Volume per atom of W2NCl8 (P-1) as a function of biaxial strain in the (001) plane

We search for the biaxial strain in the (001) plane that brings the volume per atom of W2NCl8 (P-1) to 25.2 Å³ within 0.1 Å³, using rev-vdW-DF2 in VASP 6.6.1. The setup permits calculations at -1, 0, +1 and +2 % and at no other settings.

Starting at 0 %, the result is 24.3 Å³. The current result is too low, and stretching a crystal usually gives it more volume. The search therefore tries +1 % next and obtains 24.7 Å³. A straight line through the last two runs reaches the target at about +2.3 %. The nearest available setting is +2 %, which gives 25.1 Å³. That meets the target of 25.2 Å³ within the tolerance, and the search stops.